Using PBE in the unnamed code, we look for the pressure that brings the volume per atom of Bi3Sb4Br3 (C2/m) to 32.693 Å³, within 0.200 Å³. Here the calculation accepts only a few settings, namely 0, 1, 2 and 4 GPa.

A first calculation at 0 GPa gives 35.041 Å³. The value so far is too high. Since pressure lowers the volume per atom, we move to 2 GPa, which gives 31.604 Å³. We fit a straight line to the last two runs and read off about 1.4 GPa. The run at 1 GPa, nearest to that, gives 32.727 Å³. This hits the target. The answer is 1 GPa, with 32.727 Å³.